**In search of the right share of Cu replaced by Ag: the band gap of Cu3AsS4 (I-42m)**

For Cu3AsS4 (I-42m), I searched for the share of Cu replaced by Ag that sets its band gap to 1.585 eV, within 0.040 eV, using HSE06 in VASP 6.6.1. The atomic positions and cells had been relaxed with r2SCAN before I ran these calculations. Only the following settings could be computed: 0, 33.3, 66.7, 83.3 and 100 %.

The first calculation, at 33.3 %, comes out at 0.925 eV.
The value is below the target. With only one point I cannot yet tell the direction, so my second run is at 0 %, giving 0.789 eV.
That made things worse, so the next run is at 66.7 %, on the opposite side. It gives 1.398 eV.
A straight line through the last two runs reaches the target at about 87 %. The nearest setting available is 83.3 %, and it gives 1.452 eV.
Right direction, not far enough. The next run, at 100 %, gives 1.560 eV.
Since this is within the tolerance, there was no need for another run.